To find a crystal with a bulk modulus of 47.90 GPa, within 0.50 GPa, candidates from a set of 10 crystals that contain cadmium are calculated one by one. The calculations use Stillinger-Weber in LAMMPS.

The following table collects the volume per atom of the candidates, as found in earlier calculations.

| candidate | structure | volume per atom (Å³) |
|---|---|---|
| ZnCd5Se4S2 | R3 | 25.826 |
| ZnCd6HgSe8 | P1 | 27.084 |
| Cd3Hg3TeSe2S3 | P31m | 27.250 |
| CdHg3TeS3 | P3m1 | 26.871 |
| Zn2CdHgTe4 | Cm | 30.951 |
| Cd4Te2SeS | Cm | 29.929 |
| Cd6TeSe3S2 | Pm | 27.659 |
| Cd5Hg3SeS7 | P3m1 | 25.293 |
| CdHg4Te4Se | P1 | 32.531 |
| Zn2Cd3HgTe6 | P1 | 31.964 |

Within crystals that contain cadmium, previous results show an opposite trend between the two properties: as the volume per atom increases, the bulk modulus mostly decreases. The next candidate is chosen with this in mind.

The first candidate is ZnCd5Se4S2, and its bulk modulus comes out as 58.31 GPa. Too high, so the next choice is Cd4Te2SeS, whose volume per atom is larger (29.929 Å³). The result is 48.15 GPa. It matches the target of 47.90 GPa, so the search ends here.